Which strain along [11-20] under uniaxial stress brings the transverse strain of AlCo (R-3m) to a set value

The task is to find the strain along [11-20] under uniaxial stress at which the transverse strain of AlCo (R-3m) reaches 0.468 %, within 0.050 %. We answer it with PBEsol calculations in VASP. Here the available settings are -1.5, -0.75, +0.75 and +1.5 %, and results exist for no others.

The search opens with a run at +1.5 %, which gives -0.555 %. The result up to now is too low. It is known that a crystal that is stretched in one direction usually shrinks across it, so the setting should be changed in that sense, and we therefore try +0.75 %, obtaining -0.281 %. The linear estimate from the last two runs is about -1.30 %, so the next run is at the nearest available setting, -1.5 %. It gives 0.459 %. This meets the target of 0.468 % within the tolerance, which ends the search.